Search over biaxial strain in its plane for the target film height of Cr3InCl4O4 (single layer)

Target: a film height of 5.23 Å for Cr3InCl4O4 (single layer), tolerance 0.01 Å. Variable: biaxial strain in its plane. Calculations: PBEsol in VASP 6.6.1. The set of permitted settings is -1.5, -0.75, 0, +0.75 and +1.5 %. Runs outside this set are not possible.

Starting at -1.5 %, the calculation gives 5.27 Å. First run at an extreme setting: value too high. Remaining settings are all on one side. Next run: 0 %, result 5.19 Å. A straight line through the last two runs reaches the target at about -0.75 %. The nearest available setting is -0.75 %, which gives 5.23 Å. This is within tolerance of the target, and the search ends.